This protocol describes a search for the biaxial strain in the (111) plane at which the volume per atom of ZrCu (CsCl type) equals 17.055 Å³ within 0.050 Å³. All runs use EAM in LAMMPS 22 Jul 2025. In this protocol, the allowed settings are fixed to -1.5, 0, +1.5 and +3 %. Intermediate settings cannot be run.

The starting point is 0 %, with a result of 16.728 Å³. Known from physics: stretching a crystal usually gives it more volume. With the current value too low, the search moves to +3 % and obtains 17.419 Å³. Drawing a straight line through the last two results, we expect the target near +1.4 %. The closest setting we can use is +1.5 %. It gives 17.073 Å³. This lies within the tolerance around the target of 17.055 Å³, so the search ends after three runs.